**GeO2 (rutile): pressure required for a target density**

The aim is the pressure that brings the density of GeO2 (rutile) to 6.475 g/cm³, within 0.010 g/cm³. Calculations with PET-MAD-S 1.6 in UPET 0.3.1 answer this. Calculations are available only at 0, 3, 6, 9 and 12 GPa.

The calculation at 6 GPa comes first and gives 6.372 g/cm³. As pressure raises the density and the result so far is too low, the search moves to 12 GPa, giving 6.510 g/cm³. Since the target falls between the results at 6 GPa and 12 GPa, we run at 9 GPa, which lies between them, and obtain 6.443 g/cm³. Between the neighbouring settings 9 GPa and 12 GPa the result passes the target of 6.475 g/cm³, yet neither run is within tolerance. The nearest result is 6.443 g/cm³, from 9 GPa. Interpolating linearly gives about 10.4 GPa for the target.